Here the search runs over 10 bismuth-doped crystals: the aim is a change in volume per atom of 3.682 %, within 0.200 %, and each candidate is calculated on its own with PBE in VASP 6.6.1. For each candidate, the distance to the site's neighbours has already been calculated. Those values are as follows.

| candidate | crystal structure | defect | mean distance to neighbours (Å) |
|---|---|---|---|
| Sn2Pb3SeS4 | Cm | Bi-doped, cell of 30 atoms | 2.9354 |
| K2Te | Immm | Bi-doped, +1% biaxial strain in the (110) plane, cell of 24 atoms | 3.6595 |
| SiSn3O8 | Cmmm | Bi-doped, cell of 24 atoms | 2.2001 |
| ZnSnAs2 | P-4m2 | Bi-doped, cell of 32 atoms | 2.8590 |
| CoCl2 | I-42d | Bi-doped, cell of 30 atoms | 2.6525 |
| SnSe2 | I4_1/amd | Bi-doped, cell of 24 atoms | 2.9071 |
| Sr3HfTi2O9 | P4/mmm | Bi-doped, cell of 30 atoms | 2.7842 |
| S | P3_121 | Bi-doped, cell of 27 atoms | 2.5677 |
| Mg2SeS | P3m1 | Bi-doped, cell of 32 atoms | 2.8119 |
| Mn2As | P4/nmm | Bi-doped, cell of 24 atoms | 2.7428 |

For bismuth-doped crystals, past results indicate that the distance to the site's neighbours and the change in volume per atom tend to move in opposite directions. A larger distance to the site's neighbours therefore points to a smaller change in volume per atom, which informs the next choice. Beginning with Bi-doped Mg2SeS, we obtain a change in volume per atom of 3.213 %. The last result is too low. Going to a smaller distance to the site's neighbours means Bi-doped Mn2As, with 2.7428 Å, and its result is 3.620 %. With that result, the search has found its crystal, after two runs.